For Cu2GeSe3 (Imm2), the biaxial strain in the (001) plane is varied until the mean nearest-neighbour distance reaches 2.3774 Å within 0.0005 Å. Each run is an HSE06 calculation in the unnamed plane-wave code. At present, the runs are limited to -1, -0.5, 0, +0.5 and +1 %.

The first run, at +0.5 %, gives 2.3852 Å. The value so far is too high. Since stretching a crystal usually moves its atoms apart, the next run uses −0.5 %, which gives 2.3800 Å. A straight line through the last two runs reaches the target at about −1.00 %. The nearest available setting is −1 %, which gives 2.3775 Å. Since this lies within the tolerance of the target, no further runs are needed.

In the order in which they were made, the runs described above are as follows.

```
strain (%)  mean nearest-neighbour distance (Å)
0.5                                      2.3852
−0.5                                     2.3800
−1                                       2.3775
```